Tuning the lattice parameter b of CsO (Immm) by share of Cs replaced by Rb

At what share of Cs replaced by Rb would the lattice parameter b of CsO (Immm) reach 6.294 Å, within 0.020 Å? Calculations with PBEsol in the unnamed plane-wave code were used to find out. Only a fixed set of settings was available for the simulations: 0, 16.7, 50, 83.3 and 100 %.

At 100 %, the starting point, the result was 5.928 Å. The first run had used the setting at one end of the range, and its value came out too low. That left only settings on one side, so the next run used 50 %, which gave 6.195 Å. A straight line through the last two runs reached the target at about 31 %. The nearest available setting was 16.7 %, which gave 6.299 Å. This matched 6.294 Å closely enough, and the search was complete.